We sought the strain along [001] under uniaxial stress at which the mean nearest-neighbour distance of Li4Fe4BiAs3 (P4mm) reaches 2.5008 Å, within 0.0020 Å, using MACE-MPA-0 calculations in MACE. Runs are available at -2.4, -1.6, -0.8 and 0 % and at no other settings.

A calculation at 0 % gives a value of 2.5168 Å. The value obtained so far is too high. Since stretching a crystal usually moves its atoms apart, the next run was made at -1.6 %, which gives 2.5038 Å.

The change is in the correct direction but too small. A run at -2.4 %, further along, gives 2.4956 Å. Settings -2.4 % and -1.6 % are adjacent among those available, and the target of 2.5008 Å lies between their results, yet neither result falls within the tolerance. The closer of the two is -1.6 %, with 2.5038 Å. A linear interpolation between the two results reaches the target at about -1.89 %.